## The biaxial strain in the (001) plane required for a target minimum direct gap of PbTiO3 (I4/m)

The minimum direct gap of PbTiO3 (I4/m) should reach 2.273 eV, within 0.010 eV. The biaxial strain in the (001) plane needed for this is found from PBE calculations in Quantum ESPRESSO 7.5. Calculations are available only at the following settings: -3, -1.5, 0, +1.5 and +3 %.

A first run is made at 0 %. It gives 2.399 eV. A second run is needed to find the direction, since the value is too high. At -3 % it gives 2.272 eV. With this value inside the tolerance, the search is complete after two runs.